The target is a Poisson's ratio of 0.3543 for YAlN2 (P3m1), within 0.0020. The setting to vary is the biaxial strain in the (0001) plane. Each run uses PBEsol in Quantum ESPRESSO 7.5. We can run the calculation at -2, -1, 0, +1 and +2 %, and at no other setting.

At −1 %, the first run yields 0.3694. The value lies above the target. The direction is not yet known. So we try −2 %, which gives 0.3839. A linear estimate puts the target at about 0.0 %. The closest setting we can use is 0 %. This yields 0.3596. The last step went the right way but not far enough. So the next run is at +1 %, further on. It gives 0.3530. That lies within the tolerance. The search took four runs.